Which of 10 cadmium-doped crystals has a maximum gap near the Fermi level of 1.3 eV, within 0.1 eV? The maximum gap near the Fermi level is computed one candidate at a time with r2SCAN in VASP 6.6.1. Earlier calculations give the distance to the site's neighbours of each candidate:

| candidate | crystal structure | defect | mean distance to neighbours (Å) |
|---|---|---|---|
| AlGaSbAs | Pmm2 | Cd-doped, cell of 32 atoms | 2.694 |
| Zn4HgTe5 | I-4 | Cd-doped, cell of 40 atoms | 2.822 |
| Ga2InP3 | P3m1 | Cd-doped, cell of 24 atoms | 2.529 |
| Zn2SeS | P-4m2 | Cd-doped, cell of 32 atoms | 2.518 |
| Y2Sc5InN8 | C222 | Cd-doped, cell of 32 atoms | 2.444 |
| AlInP2 | I-42d | Cd-doped, cell of 32 atoms | 2.568 |
| Na2SO4 | Fddd | Cd-doped, cell of 28 atoms | 2.609 |
| Al4GeO8 | C2/m | Cd-doped, cell of 26 atoms | 2.179 |
| AlGa2InO6 | R3 | Cd-doped, cell of 40 atoms | 2.202 |
| Al2GaSb3 | P3m1 | Cd-doped, cell of 24 atoms | 2.774 |

The choice uses a trend from earlier results for cadmium-doped crystals: where the distance to the site's neighbours is larger, the maximum gap near the Fermi level is mostly smaller.

The first candidate is Cd-doped Al4GeO8, with a maximum gap near the Fermi level of 3.5 eV.

Since the value is too high, the next candidate is Cd-doped Na2SO4, whose distance to the site's neighbours is larger (2.609 Å). Result: 3.1 eV.

Above the target. A larger distance to the site's neighbours is tried with Cd-doped Zn4HgTe5 (2.822 Å), which gives 1.3 eV.

This crystal fits, so the search stops.